For CdSe (wurtzite), the question is which biaxial strain in the (0001) plane gives a band gap of 1.042 eV, with a tolerance of 0.005 eV. The runs use r2SCAN+rVV10 in VASP 6.6.1. All structures used here had previously been relaxed with PBEsol. Calculations are available only at -3, -2, -1 and 0 %.

A first run at 0 % yields 1.091 eV. The search began at the end of the range of settings, where the result came out too high. This leaves settings on one side only. With −1 % the calculation gives 1.072 eV. The last two runs, joined by a straight line, point to about −2.6 %. The nearest setting on offer is −3 %. It gives 0.993 eV. A linear estimate from the two latest runs gives about −1.8 %. Running at −2 %, the closest available setting, yields 1.040 eV. This meets the target of 1.042 eV within the tolerance, which ends the search.

All the runs described above are collected in the following table, in the order they were carried out.

| strain (%) | band gap (eV) |
|---|---|
| 0 | 1.091 |
| −1 | 1.072 |
| −3 | 0.993 |
| −2 | 1.040 |